Searching crystals of space group P-3m1 for a target volume per atom

Which of 10 crystals of space group P-3m1 has a volume per atom of 29.085 Å³, within 0.500 Å³? Each candidate is calculated in turn. The calculations use PBE+D3(BJ) in GPAW.

Each candidate's mean atomic mass is given in the following table.

| candidate | mean atomic mass (u) |
|---|---|
| VSeS | 53.99 |
| ZrTiS4 | 44.56 |
| Na2ZnSiSe4 | 56.92 |
| MgB2Br8 | 62.29 |
| WTeS | 114.50 |
| Hg2Sb2Te5 | 142.52 |
| ZrP2H2O6 | 22.83 |
| ZrSnTe4 | 120.06 |
| TiS2 | 37.33 |
| In2SeS2 | 74.55 |

Among crystals of space group P-3m1, a higher mean atomic mass mostly goes with a larger volume per atom. Earlier results show this. The choice of candidate follows from it.

The search starts with Na2ZnSiSe4. The result is 24.090 Å³.

The value falls short. A higher mean atomic mass should help. In2SeS2 has 74.55 u and gives 26.853 Å³.

Too low. The next pick is WTeS, whose mean atomic mass is higher, at 114.50 u. The result is 20.562 Å³.

With WTeS, the result drifted away from the target. So the mean atomic mass is only a rough guide. The search goes on. Being too low, this points towards a higher mean atomic mass. The candidate Hg2Sb2Te5, with a mean atomic mass of 142.52 u, gives 29.415 Å³.

The match is found. The search ends here, after four runs.